## Finding the share of P replaced by As that gives AlP (R-3m) the wanted density

We looked for the share of P replaced by As at which the density of AlP (R-3m) comes to 2.856 g/cm³, give or take 0.060 g/cm³. All runs were done with PBE in VASP. The available runs cover 0, 25, 50, 75 and 100 %, and nothing in between or beyond.

We start at 0 %, which gives 2.243 g/cm³. At the end of the range, the first run gave a value that is too low. That leaves settings on one side only. Next is 50 %, which gives 2.896 g/cm³. This is close enough to the target of 2.856 g/cm³, and the search ends after two runs.